**Finding the pressure at which Al2GaSb2As (Imm2) reaches a given lattice parameter c**

Our task is to locate the pressure that brings the lattice parameter c of Al2GaSb2As (Imm2) to 5.854 Å, within 0.007 Å, by means of r2SCAN calculations in VASP 6.6.1. Only the settings 0, 1.5, 3, 4.5 and 6 GPa may be used for runs. Intermediate values are not accessible.

At 1.5 GPa, the initial run gives 5.949 Å. As the value found so far is too high and pressure usually shortens the lattice parameters, the search continues with 3 GPa. The result at this setting is 5.907 Å. From a linear estimate based on the last two runs, the target should be reached at about 4.9 GPa. The run at 4.5 GPa, the nearest possible setting, gives 5.870 Å. The last step went in the right direction but not far enough, so we go further, to 6 GPa. This gives 5.835 Å. The search ends without a suitable setting. The results for 4.5 GPa and 6 GPa, which are adjacent settings, lie on either side of 5.854 Å, yet neither is within the tolerance. Of the two, 4.5 GPa comes closest, giving 5.870 Å. Interpolating linearly between them, one would reach the target at about 5.2 GPa.